Question: what biaxial strain in the (0001) plane gives MoSe2 (P6_3/mmc) a minimum direct gap of 1.61 eV, within 0.01 eV? The runs below use LDA as implemented in Elk 10.4.9. Before these calculations, all structures were relaxed with PBE+D3(BJ). Available settings: -1.5, -0.75, 0, +0.75 and +1.5 %. Calculations at other settings are not possible.

Run one, at +0.75 %: 1.39 eV.

The value is below the target. To find the direction, I run a second point at −0.75 %, which gives 1.53 eV.

Fitting a straight line to the last two runs, I expect the target near −1.61 %. The run at −1.5 %, the nearest option, gives 1.61 eV.

It matches the target of 1.61 eV within the tolerance. Search complete.